At which strain along [001] under uniaxial stress does the density of ZrNbCN (P4mm) reach 7.18 g/cm³, within 0.01 g/cm³? This is answered here by calculations with MACE-MPA-0 in MACE. For reference, the available settings are -3, -1.5, 0, +1.5 and +3 %, and no others.

The search starts at 0 %, with a result of 7.31 g/cm³. It is known that stretching a crystal usually lowers its density. With the current value too high, the next setting to try is +3 %, which yields 7.18 g/cm³. This falls within the tolerance, so the search is complete.